I searched 10 crystals of four elements for a band gap on the k-point mesh of 1.15 eV within 0.10 eV. The band gap on the k-point mesh of each candidate was computed individually with PBE+U in VASP. Gaps under 0.1 eV are given as zero. The table below lists the formation energy of each candidate, taken from earlier calculations.

| candidate | structure | formation energy (eV/atom) |
|---|---|---|
| MgZn3Cr8O16 | Cm | -2.362 |
| LiMnMo2O8 | C2/c | -2.089 |
| HfNiAgF7 | Cmcm | -3.002 |
| EuAl2Ga2O7 | C2/c | -2.953 |
| MnAg3As2O8 | C2/c | -1.314 |
| RbNiRhF6 | Imma | -2.350 |
| NaMn4AgO8 | Pc | -1.775 |
| Mg2Nb2NiO8 | C2/c | -2.806 |
| K2Mn2CoO4 | C2/c | -1.669 |
| MnZn3Cr8O16 | C222 | -2.285 |

Earlier results show a tendency among crystals of four elements: a higher formation energy mostly goes with a smaller band gap on the k-point mesh. This served as a guide for the choice.

1. I began with MnAg3As2O8, which gave 0.77 eV.
2. To bring the value up, I chose K2Mn2CoO4, whose formation energy is lower at -1.669 eV/atom. Its result was 1.17 eV.

Its value matches the target of 1.15 eV within the tolerance, so this is the crystal I was looking for.